Among 12 crystals of three elements, a crystal with a band gap of 1.989 eV, within 0.200 eV, was sought. Candidates were calculated one after another with SCAN in VASP. The geometries used here came from an earlier relaxation with PBEsol.

Each candidate was listed with its mean atomic mass, which was known beforehand.

```
candidate         structure  mean atomic mass (u)
Mn6PdRu               P-6m2                 67.14
NbAlIr2              P4/mmm                126.08
HfSi2O6                C222                 36.74
B3AsN2                I-4m2                 22.56
MgSO4                  Cmcm                 20.06
Ir3RuSe8                R-3                109.12
CdGeO3                  R-3                 46.61
Al2SbP                  R3m                 51.67
KOs2O6                Fd-3m                 57.28
PbTiO3     cubic perovskite                 60.61
Zr3NbN4               Pm-3m                 52.83
ZrHf3S8                Amm2                 73.60
```

For crystals of three elements, earlier results showed that the band gap was mostly smaller where the mean atomic mass was higher. The search made use of this. The first candidate was HfSi2O6, with a band gap of 5.365 eV. The value lay above the target. ZrHf3S8, with a higher mean atomic mass of 73.60 u, was calculated next and gave 0.972 eV. Following a straight line through the two latest results, the target lay at a mean atomic mass of about 65.07 u. Mn6PdRu, at 67.14 u, was the nearest of those left and gave 0.000 eV. Contrary to the rule of thumb, Mn6PdRu gave a result further from the target. The mean atomic mass evidently did not decide everything, and the search continued. Since the value was below the target, the search moved to a lower mean atomic mass with Al2SbP, at 51.67 u, which gave 0.732 eV. A result that low called for a lower mean atomic mass. The next candidate, CdGeO3, with a mean atomic mass of 46.61 u, gave 2.117 eV. The result matched the target of 1.989 eV within the tolerance, so this crystal was the one sought.